We want the biaxial strain in the (10-10) plane at which ZnGeO3 (R3c) has a volume per atom of 9.630 Å³, to within 0.030 Å³, and we find it with PET-OMat-S+D3(BJ) calculations in UPET. Only -2, -1, 0, +1 and +2 % are available as settings for the runs.

The first run, at 0 %, gives 9.754 Å³.

The value so far is too high. Since stretching a crystal usually gives it more volume, the next setting to try is −1 %, which gives 9.630 Å³. At −1 % the value is 9.630 Å³, close enough to 9.630 Å³. The search took two runs.